Matching a desired band gap within a set of films that contain copper

The question here is which of 16 films that contain copper has a band gap of 3.023 eV, within 0.100 eV. The band gap is calculated one candidate at a time with HSE06 in the unnamed plane-wave code.

Earlier calculations provide the mean nearest-neighbour distance for every candidate, as summarised below.

| candidate | crystal structure | film | mean nearest-neighbour distance (Å) |
|---|---|---|---|
| Sr2ZnCu2S2O2(100) | I4/mmm | 4.0 Å | 2.21 |
| AlCu2BS4(100) | I-4 | 10.1 Å | 2.03 |
| Ba2Cu2O3(100) | C2/m | 12.9 Å | 1.98 |
| SrCu2SiS4(100) | I-42m | 12.3 Å | 2.29 |
| Al2CuAgTe4(100) | I-42m | 9.1 Å | 2.56 |
| CuGe2As3(010) | Cc | 17.8 Å | 2.37 |
| Nb2Cu3O8(001) | P-1 | 17.3 Å | 1.88 |
| CaCu2S2(11-20) | P-3m1 | 3.8 Å | 2.35 |
| In2CuAgTe2Se2(100) | C2 | 12.2 Å | 2.56 |
| CuWO4(001) | P2/c | 7.5 Å | 1.81 |
| CuBSe2(110) | I-42d | 5.6 Å | 2.08 |
| Ba2CuP2O8(001) | C2/m | 13.2 Å | 1.73 |
| Cu2SiS3(110) | Cmc2_1 | 16.3 Å | 2.16 |
| Mg2InCuS4(100) | I-42m | 11.2 Å | 2.39 |
| AlCuO2(10-10) | P6_3/mmc | 7.4 Å | 1.85 |
| CuScO2(11-20) | R-3m | 9.6 Å | 1.88 |

Among films that contain copper, a larger mean nearest-neighbour distance has mostly gone together with a smaller band gap in earlier results. The search uses this as a guide.

Starting with Ba2CuP2O8(001), we obtain a band gap of 3.644 eV. The result lies above the target. We therefore move to a larger mean nearest-neighbour distance and calculate Nb2Cu3O8(001) (1.88 Å), which yields 2.970 eV. This crystal therefore meets the requirement, which completes the search.